## Finding the pressure that gives FeRuBi2O6 (C2/m) a set mean nearest-neighbour distance

At which pressure does the mean nearest-neighbour distance of FeRuBi2O6 (C2/m) come to 2.028 Å, within 0.001 Å? We find out with MACE-MPA-0 in MACE. The runs exist for 0, 1.5, 3 and 4.5 GPa, and for no other settings.

The search starts at 0 GPa, with a result of 2.041 Å. Here pressure usually brings the atoms closer together. Our result is too high, so 3 GPa is the sensible next step. It yields 2.028 Å. The search ends here. 3 GPa gives 2.028 Å, which meets the target of 2.028 Å.